Si (P6_3/mmc): setting the volume per atom by share of Si replaced by C

Goal: find the share of Si replaced by C at which Si (P6_3/mmc) has a volume per atom of 9.89 Å³ within 0.70 Å³, using Tersoff calculations in LAMMPS 22 Jul 2025. At settings other than 0, 25, 50, 75 and 100 %, no runs can be done.

A first calculation at 75 % returns 8.42 Å³.

With the value below target and no direction yet known, a run at 25 % follows and yields 14.51 Å³.

Between 25 % and 75 % the target is crossed. A run at 50 %, in between, gives 10.36 Å³.

This falls within the tolerance, so the search for 9.89 Å³ ends with three runs.

Exactly 9.89 Å³ would correspond, by interpolation, to about 56.1 %.